For SiO2 (rutile), we search for the biaxial strain in the (100) plane that gives a band gap of 5.44 eV within 0.02 eV, using PBEsol in VASP. For this question, the data set offers runs at -1, -0.5, 0, +0.5 and +1 % and nowhere else.

A first run at 0 % returns 5.32 eV. Since the value is too low and one run gives no direction, the next run goes to +0.5 %. It returns 5.21 eV. Drawing a straight line through the last two results, we expect the target at about −0.55 %. The run at −0.5 %, the nearest option, yields 5.43 eV. With this result inside the tolerance, the search is complete.